One of 11 crystals of 5 elements with a band gap of 1.18 eV, within a tolerance of 0.10 eV, is sought. The candidates are calculated in turn with PBE, using CP2K 2026.2.

For each candidate, the mean nearest-neighbour distance has already been calculated. The values are given below.

```
candidate      structure  mean nearest-neighbour distance (Å)
Ti3CoPt2Si2Ge       Amm2                                 2.44
Hf4TiSi2SnO16      P-4m2                                 1.82
Y2AlGa2InN6           P1                                 2.01
Si4GeSn2PbC4          Cm                                 2.07
CaHf2ZnO4F4           Cm                                 2.11
AlGa2In3As3P3       P31m                                 2.51
AlGa4InAs3P3          P1                                 2.44
Si3Ge2Sn3PbC3         Cm                                 2.16
Al4NiPtIrRu         Pmmm                                 2.56
ScBiSb2Te4Se2         Pm                                 2.87
Na2BiSbSeS3         Imm2                                 2.82
```

Earlier results for crystals of 5 elements show that those with a larger mean nearest-neighbour distance mostly have a smaller band gap. This is used to guide the choice of candidates.

The calculation is first performed for Hf4TiSi2SnO16, yielding a band gap of 3.55 eV.

A crystal with a larger mean nearest-neighbour distance is needed because the last value is too high. The choice falls on Ti3CoPt2Si2Ge (mean nearest-neighbour distance 2.44 Å), which gives 0.00 eV.

If the last two results are joined by a straight line, the target corresponds to a mean nearest-neighbour distance of about 2.23 Å. Among the remaining crystals, Si3Ge2Sn3PbC3, at 2.16 Å, lies nearest. It yields 0.00 eV.

A crystal with a smaller mean nearest-neighbour distance is needed because the last value is too low. The choice falls on Y2AlGa2InN6 (mean nearest-neighbour distance 2.01 Å), which gives 2.10 eV.

A straight line through the last two results places the target at a mean nearest-neighbour distance of about 2.08 Å. Of the candidates left, Si4GeSn2PbC4 comes nearest, with 2.07 Å, and it gives 0.00 eV.

It is expected, on the evidence of the completed runs and of the search rule, that the wanted crystal has a mean nearest-neighbour distance between 2.01 Å and 2.07 Å. No untried candidate is found in this interval, so the search ends here. Of the crystals computed, Y2AlGa2InN6 came closest, with 2.10 eV.